## Finding the biaxial strain in the (001) plane that gives Ti3VSi4 (Pmmm) the desired volume per atom

The aim here is to find the biaxial strain in the (001) plane at which the volume per atom of Ti3VSi4 (Pmmm) reaches 13.98 Å³ within 0.01 Å³, using MACE-MPA-0 calculations in MACE. Runs are available at -0.5, 0, +0.5 and +1 % and at no other settings, which means the setting in question can only be one of these.

A first calculation at 0 % yields 14.05 Å³. It is known that stretching a crystal usually gives it more volume. With the current value too high, this pointed the search toward −0.5 %, and the run there gave 13.98 Å³. Since the value is within the tolerance, the search ends at this run, having used two runs in total.